### Among crystals of space group P3m1 that contain tellurium, a crystal with a given elastic constant C11

One at a time, 8 crystals of space group P3m1 that contain tellurium are calculated with LDA in GPAW 26.7.0 until one shows an elastic constant C11 of 67.20 GPa, within 1.00 GPa. Values of the mean nearest-neighbour distance for all candidates are available from earlier calculations and appear below.

```
candidate  mean nearest-neighbour distance (Å)
Cd2TeSe                                 2.6416
Zn3Te2Se                                2.4963
Ga2TeSe                                 2.4792
Mg3Te2Se                                2.6452
Mg3TeS2                                 2.4711
MgCdTe2                                 2.7587
Zn2CdTe3                                2.6150
MgHg2Te3                                2.7690
```

The choice is guided by earlier results for crystals of space group P3m1 that contain tellurium: in these, a larger mean nearest-neighbour distance mostly comes with a lower elastic constant C11.

The first candidate is Zn3Te2Se, and its elastic constant C11 comes out as 103.57 GPa. With the result above the target, MgHg2Te3 is chosen for its larger mean nearest-neighbour distance of 2.7690 Å. It gives 67.66 GPa. The crystal thus meets the target within the tolerance, and the search ended.